Finding the biaxial strain in the (001) plane that sets the density of states near the Fermi level of Mn3SnC (Pm-3m)

Which biaxial strain in the (001) plane brings the density of states near the Fermi level of Mn3SnC (Pm-3m) to 0.90 states/eV per atom within 0.01 states/eV per atom? Runs with LDA in Quantum ESPRESSO 7.5 answer this. The relaxed structures come from PBE. The search is limited to -2, -1, 0, +1 and +2 %. Runs at other settings are not possible.

First run: 0 %, giving 0.83 states/eV per atom. Below target. With only one run the direction is unclear, so we test +2 %, which gives 0.90 states/eV per atom. This lies within the tolerance of the target. The search took two runs.